Using r2SCAN in VASP, we determined the strain along [110] under uniaxial stress required for the mean nearest-neighbour distance of Li2AlRh (F-43m) to equal 2.576 Å within 0.002 Å. Runs are available at 0, +1.2, +2.4 and +3.6 % and at no other settings.

At 0 %, the initial run gave a value of 2.579 Å. An extreme setting was used for the first run, and its value exceeded the target. The remaining candidates therefore all lay to one side of it. Moving to +1.2 % gave 2.570 Å. Although the target of 2.576 Å is bracketed by the results for 0 % and +1.2 %, two neighbouring settings, neither lies within the tolerance, so the search stops without a match. The closest result is 2.579 Å, obtained with 0 %. Interpolating linearly, the target would be reached at roughly +0.4 %.